The mean nearest-neighbour distance of ZrGeO4 (I-4m2) is to be brought to 1.9640 Å, within 0.0010 Å, by a suitable choice of biaxial strain in the (110) plane. The calculations use SevenNet-0 in SevenNet 0.13.0. The choice is limited to -1.5, 0, +1.5 and +3 %, since these are the only settings at which runs can be made.

At 0 %, the first run yields 1.9546 Å. Here the value is too low, and stretching a crystal usually moves its atoms apart. This points to +1.5 % as the next setting, which yields 1.9644 Å.

Since this falls within the tolerance, the search is complete after two runs. An interpolation between the runs places the exact value of 1.9640 Å at about +1.44 %.